For TiAs (rock salt), I look for the biaxial strain in the (001) plane at which the Fermi velocity comes to 4.38 ×10⁵ m/s, within 0.02 ×10⁵ m/s, using optB88-vdW in CP2K. I can run the calculations at -4.5, -3, -1.5 and 0 % and at no other settings.

The first run, at 0 %, gives 4.13 ×10⁵ m/s.

A value below the target came from the very first run, which used an extreme setting. Only the settings on the opposite side are left, and -1.5 % is tried next, giving 4.25 ×10⁵ m/s.

Going by a straight line through the last two points, the target lies at about -3.1 %. So I take -3 %, the nearest setting, which gives 4.38 ×10⁵ m/s.

That is within the tolerance, and the search stops here.

For reference, this table collects every run from the text above, in the order in which I ran them.

```
strain (%)  mean Fermi velocity (×10⁵ m/s)
0                                     4.13
-1.5                                  4.25
-3                                    4.38
```